## Selecting among crystals of space group Cm by their minimum direct gap

The question here is which of 14 crystals of space group Cm has a minimum direct gap of 6.1 eV to within 0.2 eV. We calculate the minimum direct gap candidate by candidate with HSE06, using the unnamed code. The crystal structures had been relaxed with r2SCAN before these calculations. Below, the candidates are listed together with their known mean atomic mass.

<table>
<tr><th>candidate</th><th>mean atomic mass (u)</th></tr>
<tr><td>MgCd5S6</td><td>65</td></tr>
<tr><td>Sc2SiGeO7</td><td>28</td></tr>
<tr><td>ScGaO3</td><td>33</td></tr>
<tr><td>CdCu2SiTe3Se</td><td>91</td></tr>
<tr><td>Ga6Sb5As</td><td>92</td></tr>
<tr><td>Si3Ge11</td><td>63</td></tr>
<tr><td>AlInBP3</td><td>41</td></tr>
<tr><td>Al6As5P</td><td>47</td></tr>
<tr><td>TaVMoO8</td><td>41</td></tr>
<tr><td>AlInBAs3</td><td>63</td></tr>
<tr><td>AlIn7N8</td><td>59</td></tr>
<tr><td>Al2SiGeO7</td><td>24</td></tr>
<tr><td>Zn2CdTe2Se</td><td>96</td></tr>
<tr><td>ZrHfTi2O8</td><td>41</td></tr>
</table>

We are guided by earlier results for crystals of space group Cm, in which a higher mean atomic mass mostly came with a smaller minimum direct gap. The first candidate is AlInBP3, with a minimum direct gap of 1.4 eV. This is too low, so we turn to a crystal with a lower mean atomic mass: Sc2SiGeO7, whose mean atomic mass is 28 u. It gives 6.6 eV. A linear estimate from the two latest results points to a mean atomic mass around 29 u, and ScGaO3 (33 u) is the nearest candidate still left. It gives 4.7 eV. At this point the search ends without a match. Going by the results so far and the rule that guided the search, the crystal we are looking for should have a mean atomic mass between 28 u and 33 u, yet none of the untried candidates falls in that range. The closest we came was Sc2SiGeO7, with 6.6 eV.